For Si3GeO8 (Immm), we look for the biaxial strain in the (010) plane that brings the band gap to 4.30 eV, to within 0.07 eV, using PBEsol calculations in VASP. For this, the options are -1.5, 0, +1.5 and +3 %, with nothing outside that list.

We start at 0 %, which gives 3.80 eV. This is too low, and the right direction is not yet known. At +3 %, the second run gives 2.90 eV. By a linear estimate from the last two points, the target sits at about −1.7 %. The run at −1.5 %, the closest available, gives 4.26 eV. That falls within tolerance, which finishes the search in three runs.

Here are all the runs from above, in the order they were carried out.

| strain (%) | band gap (eV) |
|---|---|
| 0 | 3.80 |
| 3 | 2.90 |
| −1.5 | 4.26 |